Tuning the transverse strain of In2AsN (R3m) by strain along [0001] under uniaxial stress

The question was at which strain along [0001] under uniaxial stress the transverse strain of In2AsN (R3m) reached 0.51 %, within 0.07 %. I answered it with calculations using PBEsol in VASP. Only the settings -2, -1, +1 and +2 % were available for runs, so I could not check anything in between.

The first run, at +2 %, gave -0.59 %. The result so far was too low, and a crystal that is stretched in one direction usually shrinks across it. That pointed to +1 % as the next setting, which gave -0.30 %. From a linear estimate based on the last two runs, the target lay at about -1.8 %. I used -2 %, the nearest setting available, and got 0.64 %. The target was bracketed by the runs at -2 % and +1 %. A run at -1 %, between those, gave 0.31 %. Neither -2 % nor -1 % gave a result within the tolerance, although these two neighbouring settings straddled 0.51 %. Interpolating linearly between them gave about -1.6 %. Of the two, -2 % came closest with 0.64 %.